We seek the pressure for which the lattice parameter a of LuVO4 (I4_1/amd) equals 6.88 Å within 0.01 Å. The calculations are done with LDA using GPAW. Runs were possible only at the settings 0, 3, 6 and 9 GPa.

Run one is at 0 GPa, with a result of 6.93 Å. The value obtained so far is too high. Since pressure usually shortens the lattice parameters, the search moves to 3 GPa. This run gives 6.88 Å. The tolerance is met, and the search stops after two runs.